Among 14 crystals of space group Pm-3m that contain oxygen, we seek one whose bulk modulus is 23.6 GPa, to within 5.0 GPa. Runs in MACE 0.3.16 with MACE-MPA-0 give the bulk modulus candidate by candidate. From earlier calculations, the candidates have the following mean nearest-neighbour distances:

```
candidate  mean nearest-neighbour distance (Å)
Zn3CdO4                                 2.2359
Na3IO                                   2.5752
Ca4SeO3                                 2.6164
BaCa3O                                  2.8784
Ba3PbO                                  2.9961
Ca3CO                                   2.4832
Ba3GeO                                  2.9218
Ca3MnO4                                 2.3809
MgCu3O4                                 2.1187
CeZr3O8                                 2.2555
Y3InO                                   2.6112
Ba3EuO4                                 2.7489
Ba3SnO                                  2.9743
Cd4S3O                                  2.6682
```

Earlier results for crystals of space group Pm-3m that contain oxygen show a trend: as the mean nearest-neighbour distance grows, the bulk modulus mostly falls. This trend steers the choice of the next candidate. We start with Zn3CdO4. Its bulk modulus comes out as 154.5 GPa. The value is too high. Next comes BaCa3O, with a larger mean nearest-neighbour distance of 2.8784 Å, and it gives 26.4 GPa. That is within the tolerance, so this crystal is the one sought. The search stops here.